Target: a band gap of 2.383 eV for CdTe (wurtzite), within 0.030 eV. The setting varied is thickness of a film with (10-10) faces, and each run uses HSE03 in VASP. The crystal structures had been relaxed beforehand with PBEsol. No settings other than 4, 7.9, 11.9 and 15.9 Å are available for calculation.

First run: 2.010 eV at 7.9 Å.

Too low, but a single run cannot show which way to go. A second run at 4 Å gives 2.380 eV.

This is within the tolerance, so the search ends.